Which of the titanium vacancies has the wanted defect formation energy

The task is to find, among 10 titanium vacancies, one with a defect formation energy of 3.1 eV, to within 0.5 eV. Each candidate is calculated separately with LDA in the unnamed code.

Previous calculations provide the maximum shift of a host atom of each candidate. They are listed in the table below.

\begin{tabular}{lrrr}
\hline
candidate & crystal structure & defect & max. shift of a host atom (Å) \\
\hline
TiGe2 & Fddd & Ti vacancy, cell of 35 atoms & 0.1 \\
Ti2InN & P6\_3/mmc & Ti vacancy, cell of 31 atoms & 0.1 \\
Ti2NbN3 & C2/m & Ti vacancy (site 1 of 2), cell of 23 atoms & 0.1 \\
TiTaAl2 & C2/m & Ti vacancy (next to 8 Al, 2 Ta and 2 Ti), cell of 35 atoms & 0.0 \\
Ti2NbWO8 & Pm & Ti vacancy (site 1 of 2), cell of 23 atoms & 0.3 \\
Ba2ZrTiO6 & P4mm & Ti vacancy, cell of 39 atoms & 0.3 \\
Ti2NbVO8 & Cmm2 & Ti vacancy (site 1 of 2), cell of 23 atoms & 0.3 \\
TiSnS4 & I-4 & Ti vacancy, cell of 29 atoms & 0.9 \\
Zr2HfTiO8 & I-4 & Ti vacancy, cell of 47 atoms & 0.3 \\
Ti4VCrC4 & C2/m & Ti vacancy (site 1 of 2), cell of 29 atoms & 0.1 \\
\hline
\end{tabular}

Within titanium vacancies, the defect formation energy has mostly been higher where the maximum shift of a host atom is larger, according to earlier results. This rule, limited to titanium vacancies, steers the choice of candidates.

The search starts with the Ti vacancy in TiTaAl2, which gives 2.3 eV. The result falls short, and the next choice is the Ti vacancy in TiGe2, whose maximum shift of a host atom of 0.1 Å is larger. It yields 3.4 eV. The search ends with the Ti vacancy in TiGe2, whose value of 3.4 eV meets the target of 3.1 eV. It took two runs.